The question here is at which biaxial strain in the (001) plane the strain normal to the plane of LiCl (rock salt) reaches 1.38 %, to within 0.10 %. We answer it with PBEsol calculations in the unnamed plane-wave code. Any answer must be taken from the settings that can actually be run, which are -2, -1, +1 and +2 %.

At +2 %, the first value obtained is -1.26 %.

So far the result is too low, and we know that a crystal that is stretched in a plane usually gets thinner across it. That points to +1 % as the next setting. It gives -0.65 %.

A straight line through the last two runs reaches the target at about -2.3 %. The nearest available setting is -2 %, which gives 1.40 %.

That is close enough to the target of 1.38 %, and the search stops after three runs.